Let's find the biaxial strain in the (010) plane at which the band gap of SrTi2PbO6 (Pmm2) hits 2.031 eV, within 0.008 eV. We use Quantum ESPRESSO 7.5 with PBEsol for each run. Keep in mind that runs are possible only at -2.25, -1.5, -0.75 and 0 %, and at no other setting.

At 0 %, our first calculation comes out at 2.075 eV. Since the first run sat at one end of the range and its value was already too high, there is only one direction left to go. So we move to −0.75 %, which gives 2.033 eV. That is within the tolerance, and the search stops after two runs.